Question: at which biaxial strain in the (100) plane does the density of AuPdBi8 (C222) reach 11.408 g/cm³, within 0.020 g/cm³? Calculations with r2SCAN in VASP are used to find out. We can set up runs at -3, -2, -1 and 0 % and at no other setting.

Run 1, at 0 %, yields 11.205 g/cm³.

So far the value is too low. Known from physics: stretching a crystal usually lowers its density. Next run uses -2 % and gives 11.421 g/cm³.

Target reached, and the search ends after two runs.

Between the runs, the exact value of 11.408 g/cm³ would be hit at roughly -1.88 %.